Finding the thickness of a film with (001) faces that gives GaN (rock salt) a chosen mean nearest-neighbour distance

The mean nearest-neighbour distance of GaN (rock salt) is to be brought to 2.1001 Å, within 0.0009 Å, by choosing the thickness of a film with (001) faces. SevenNet-0 calculations in SevenNet 0.13.0 are used. Calculations are available only at 6.3, 8.4, 10.6 and 12.7 Å.

The first run is made at 6.3 Å. The result is 2.0733 Å. A result that is too low at an extreme setting leaves settings on one side only. The search therefore continued with 8.4 Å. This run gave 2.0860 Å. The direction was right, but the step was too short. A run at 10.6 Å follows. The result is 2.0982 Å. The target is still further on. The next run is made at 12.7 Å. It gives 2.1005 Å. The value is within the tolerance of the target, so the search stopped.